Si3SnO8 (C2/m): which biaxial strain in the (010) plane gives a volume per atom of 8.668 Å³, to within 0.020 Å³? Calculations with r2SCAN in VASP 6.6.1 should answer this. Possible settings for the runs: -3, -2, -1 and 0 % only.

At 0 % the result is 8.780 Å³. -2 % next, because the value is too high and stretching a crystal usually gives it more volume. Result: 8.535 Å³. A straight line through the last two runs reaches the target at about -0.9 %. Nearest available setting is -1 %, which gives 8.656 Å³. Inside the tolerance, so search finished. Total: three runs.